I wanted to find out which of 13 crystals that contain germanium had a mean nearest-neighbour distance of 2.7071 Å, within 0.0300 Å. The candidates were calculated one at a time with PET-OMat-S in UPET. The known mean atomic mass of the candidates is listed in the next table.

```
candidate    structure  mean atomic mass (u)
Si3GeC2           Pmm2                    30
TiNbSi3Ge         C222                    50
SiGe2Pb           P3m1                    95
Ni6Si5Ge          Pmm2                    47
Si7Ge             Pmm2                    34
TiGeO3            P4mm                    34
Zn2FeRu3Ge2       I4mm                    79
Ni2Pt2SiGe       P-6m2                   101
ZrTi2Si2Ge        Cmmm                    53
LaCoAuGe2        I-4m2                   108
Zr3Co3SiGe2        P-6                    69
LaGe              Pnma                   106
Na2Zn3GeAs4       C222                    61
```

Earlier results showed a trend for crystals that contain germanium: those with a higher mean atomic mass mostly had a larger mean nearest-neighbour distance. This guided which candidate was tried. First, Ni2Pt2SiGe was calculated, giving a mean nearest-neighbour distance of 2.4489 Å. The value was too low. The next candidate therefore had a higher mean atomic mass: LaCoAuGe2, with 108 u, which gave 2.6905 Å. This identified the crystal that had been sought, so no more candidates were checked.